The aim is to find the biaxial strain in the (11-20) plane at which the strain normal to the plane of Nb5N6 (P6_3/mcm) reaches 1.347 %, within 0.100 %. This is determined by calculations with PET-MAD-S 1.6 in UPET. Runs can be carried out at -2, -1, +1 and +2 % only.

A first calculation is carried out at +1 %. It gives -0.622 %. With the value too low, the relation that a crystal that is stretched in a plane usually gets thinner across it determines the side on which to continue. The run at -2 % returns 1.363 %. This value agrees with the target of 1.347 % within the tolerance, so no further run is required.